Screening crystals that contain zinc for a prescribed formation energy

To identify which of 15 crystals that contain zinc has a formation energy of -0.81 eV/atom within 0.08 eV/atom, we compute the formation energy of individual candidates sequentially with PBE in VASP 6.6.1.

The following table gives the mean nearest-neighbour distance of the candidates, taken from previous calculations.

```
candidate   structure  mean nearest-neighbour distance (Å)
ZnSiSb2           R3m                                 2.62
ZnCd3SeS3        P3m1                                 2.50
MgZn2CdO4        Amm2                                 2.02
MgZn5O6            R3                                 2.00
Zn3As2           Ia-3                                 2.48
MgZnO2         P4/mmm                                 2.15
ZnCdCu8O10       R-3m                                 2.14
Zn3CdO4            Cm                                 2.03
Mg3Zn2O5         C2/m                                 2.13
YZn5           P6/mmm                                 2.68
MgZnTeSe         P3m1                                 2.61
Zn5TeC2         P-62m                                 2.12
CaZn2TeS2        Imm2                                 2.50
LaZnNi          P-62m                                 2.77
ZnS          wurtzite                                 2.36
```

Within crystals that contain zinc, a larger mean nearest-neighbour distance has mostly been found together with a higher formation energy in previous results, and this observation informs which candidate is examined next. For the first candidate, ZnCd3SeS3, the calculation yields -0.63 eV/atom. This result is too high, so a crystal with a smaller mean nearest-neighbour distance is chosen next: Zn3As2, with a mean nearest-neighbour distance of 2.48 Å. It gives -0.11 eV/atom. The result for Zn3As2 moved away from the target, contrary to the rule of thumb, indicating that the mean nearest-neighbour distance is not the only factor. The search continues. With the result too high, MgZnO2 is selected for its smaller mean nearest-neighbour distance (2.15 Å). Its calculated value is -2.02 eV/atom. The linear estimate based on the preceding two results gives a mean nearest-neighbour distance of roughly 2.36 Å. We therefore calculate ZnS (2.36 Å), the closest remaining candidate, and obtain -0.80 eV/atom. With this result, the desired crystal has been found after four runs in total.